## The lattice parameter a of crystals of space group P4/mmm that contain selenium and the search for a given value

The question was which of 11 crystals of space group P4/mmm that contain selenium has a lattice parameter a of 3.998 Å, within 0.020 Å. The lattice parameter a had to be calculated with SCAN in VASP for one candidate at a time.

The mean atomic mass is already known for every candidate and is listed below:

```json
[
  {"candidate": "Pb2SeS", "mean atomic mass (u)": 131.36},
  {"candidate": "BaZrSeO2", "mean atomic mass (u)": 67.90},
  {"candidate": "GaInSe2", "mean atomic mass (u)": 85.62},
  {"candidate": "NbSeF2", "mean atomic mass (u)": 52.47},
  {"candidate": "Ca2TeSe", "mean atomic mass (u)": 71.68},
  {"candidate": "CaZrSeO2", "mean atomic mass (u)": 48.45},
  {"candidate": "SrZrSeO2", "mean atomic mass (u)": 57.96},
  {"candidate": "ZrPbSeO2", "mean atomic mass (u)": 81.88},
  {"candidate": "SnPbTeSe", "mean atomic mass (u)": 133.12},
  {"candidate": "SnPb3Te3Se", "mean atomic mass (u)": 150.26},
  {"candidate": "SiH2Se", "mean atomic mass (u)": 27.27}
]
```

In earlier results for crystals of space group P4/mmm that contain selenium, the mean atomic masses and lattice parameters a mostly rise together, a higher mean atomic mass going with a larger lattice parameter a. I used this when choosing among the candidates. The search began with Pb2SeS, which gave 4.280 Å. This value is too high. A lower mean atomic mass was called for, so I chose GaInSe2, at 85.62 u, which gave 4.009 Å. This crystal is therefore the one sought, found after two runs.